HgSe (P3_221): minimum direct gap against biaxial strain in the (0001) plane

Question: at which biaxial strain in the (0001) plane does the minimum direct gap of HgSe (P3_221) reach 1.28 eV, within 0.01 eV? We answer this with HSEsol calculations in VASP. We did not relax the structures again here. They had already been relaxed with PBE+D3(BJ). The list of possible settings is fixed: 0, +0.75, +1.5 and +2.25 %. Runs at other settings are not possible.

Starting point: +1.5 %. This gives 1.32 eV. Too high so far. We do not yet know which way to move, so we test 0 %. This gives 1.23 eV. Drawing a straight line through the last two results gives about +0.83 %. The next run is at +0.75 %, the nearest option. The result is 1.28 eV. That is close enough to 1.28 eV. We stop after three runs.